Finding the share of P replaced by Sb that gives Ga5AsP4 (Cm) a set lattice parameter c

At which share of P replaced by Sb does Ga5AsP4 (Cm) reach a lattice parameter c of 17.5688 Å, within 0.0800 Å? PBEsol calculations in the unnamed code answer this. The available settings are 0, 12.5, 50, 87.5 and 100 %, and no others.

At 50 %: 16.7136 Å. This is too low. To find the direction, a second run at 0 % gives 15.9551 Å.

That went the wrong way, so 87.5 % is tried instead and gives 17.3219 Å. The trend is right but too small, so 100 % follows and gives 17.5159 Å. This matches 17.5688 Å within the tolerance. The search ends after four runs.